Which of the crystals that contain germanium has the wanted volume per atom

The task is to find, among 8 crystals that contain germanium, one with a volume per atom of 27.00 Å³, to within 0.40 Å³. Each candidate is calculated separately with rev-vdW-DF2 in CP2K 2026.2.

Each candidate's mean atomic mass is known from the start and appears in the following table.

```
candidate     structure  mean atomic mass (u)
GeSn2Se3S3         P3m1                 71.46
TaSi5Ge3C3         P3m1                 47.94
ScGeSbSe4         I-4m2                 79.32
Ga2Ge2Te5         P-3m1                102.52
Ge2As2Te5         P-3m1                103.68
GeSn5C4             R3m                 71.42
GeSnTeSe          P-6m2                 99.48
HfGe        zinc blende                125.56
```

For crystals that contain germanium, previous results suggest a simple guide: where the mean atomic mass is higher, the volume per atom is mostly larger as well. The candidates are picked with this in mind. We begin with GeSnTeSe. Its volume per atom comes out as 34.88 Å³. Because this is too high, we try GeSn5C4, which has a lower mean atomic mass (71.42 u), and obtain 19.03 Å³. A straight line through the last two results puts the target at a mean atomic mass of about 85.53 u. Of the candidates left, ScGeSbSe4 comes nearest (79.32 u), and it gives 25.63 Å³. After three runs, the search ends without a match. The results so far and the rule that guided the search place the wanted crystal at a mean atomic mass between 79.32 u and 99.48 u, yet none of the untried candidates falls in that range. The closest result was that of ScGeSbSe4, at 25.63 Å³.